### Finding a chosen volume per atom among crystals of space group R3m

Which of 10 crystals of space group R3m has a volume per atom of 24.949 Å³, within 0.600 Å³? The volume per atom is calculated for one candidate at a time. The calculations use optB88-vdW in VASP. Each candidate comes with a known mean atomic mass. The values are listed here.

```
candidate  mean atomic mass (u)
AlCuS2                     38.7
Cu2PtRh                   106.3
Ti7VC4                     36.2
GaSe                       74.3
MoTe2                     117.0
Ti7TaC4                    47.0
GeSb2Te4                  118.1
AlCuSe2                    62.1
Si3Sn                      50.7
AlCuTe2                    86.4
```

The choice is guided by earlier results. In crystals of space group R3m, the mean atomic mass and the volume per atom mostly rise together. A higher mean atomic mass points to a larger volume per atom.

The search begins with Ti7VC4. The volume per atom is 13.025 Å³. That is too low. So the next crystal should have a higher mean atomic mass. The choice is AlCuTe2, with a mean atomic mass of 86.4 u. It gives 28.209 Å³. A linear estimate points to a mean atomic mass of roughly 75.6 u. Of the remaining crystals, GaSe is closest, with 74.3 u. The calculation gives 25.365 Å³. The value lies within the tolerance. The crystal we wanted has been found.